### Finding a chosen elastic constant C13 among crystals of space group P-3m1

Here the question is which of 8 crystals of space group P-3m1 gives an elastic constant C13 of 75.3 GPa. A deviation of 6.0 GPa is allowed. The elastic constant C13 is calculated candidate by candidate, using MACE-MPA-0 in MACE 0.3.16.

The table below shows the mean nearest-neighbour distance for each candidate. These values come from earlier calculations.

| candidate | mean nearest-neighbour distance (Å) |
|---|---|
| Ba2SrSn3O9 | 2.247 |
| BaMg2Sb2 | 3.026 |
| TiNb2CN2 | 2.164 |
| TiAl3Pt2 | 2.678 |
| AuRhSn2 | 2.730 |
| TiCdAg2O4 | 2.077 |
| Zr2HfCN2 | 2.276 |
| VMo3N4 | 2.146 |

Among crystals of space group P-3m1, a larger mean nearest-neighbour distance mostly goes with a lower elastic constant C13. Earlier results show this. We use it to pick the next candidate. Start with BaMg2Sb2. The calculation gives 24.8 GPa. Too low. The next candidate needs a smaller mean nearest-neighbour distance. That is TiAl3Pt2, at 2.678 Å. Its result is 91.0 GPa. Draw a straight line through the last two results. It reaches the target near a mean nearest-neighbour distance of 2.761 Å. The closest remaining candidate is AuRhSn2, with 2.730 Å. Its result is 71.1 GPa. The value lies within the tolerance. The crystal we wanted has been found.